This search seeks the pressure at which the mean nearest-neighbour distance of ZnTe (zinc blende) equals 2.6074 Å within 0.0020 Å, computed with PBEsol in VASP. The accessible settings are restricted to 0, 0.5, 1, 1.5 and 2 GPa.

The run at 0 GPa returns 2.6277 Å.

The result so far is too high. Given that pressure usually brings the atoms closer together, 1 GPa is run next and yields 2.6115 Å.

The direction is right, the step too small. At 1.5 GPa, further on, the result is 2.6038 Å.

No available setting reaches the target of 2.6074 Å within tolerance. The results for the neighbours 1 GPa and 1.5 GPa lie on either side, with 1.5 GPa closest at 2.6038 Å. A straight line between them meets the target at about 1.27 GPa.